### Biaxial strain in the (111) plane required for a target mean nearest-neighbour distance in Si3N4 (I-43d)

For Si3N4 (I-43d), runs with PBE in VASP were used to locate the biaxial strain in the (111) plane that gives a mean nearest-neighbour distance of 1.7491 Å ± 0.0009 Å. The search is restricted to the computed settings, namely -1.5, -1, -0.5 and 0 %.

The search begins at 0 %, where the result is 1.7558 Å. As stretching a crystal usually moves its atoms apart, and the value obtained so far was too high, the search continued with -0.5 %. The result was 1.7496 Å. With this result the target of 1.7491 Å is met within the tolerance, and the search ends.